Exercise: find the share of Si replaced by Ge for which the formation energy of Zr4Pd3PtSi4 (Pm) equals -1.0337 eV/atom to within 0.0070 eV/atom. We use PET-OMat-S, as implemented in UPET. The allowed settings are 0, 25, 50, 75 and 100 %, and no others.

Start with a run at 50 %. This gives -0.9925 eV/atom. This is too high. One run alone does not tell us which way to go, so we try 100 %. It gives -0.9279 eV/atom. The linear estimate is 18 %. Of the available settings, 25 % is nearest. It yields -1.0136 eV/atom. A linear estimate from the last two runs gives about 7 %. The nearest setting we can use is 0 %. There the value is -1.0472 eV/atom. Look at the neighbouring settings 0 % and 25 %. Their results bracket -1.0337 eV/atom. Both miss the tolerance. The best available choice is 0 %, at -1.0472 eV/atom. Interpolating linearly gives an estimate of about 10 %.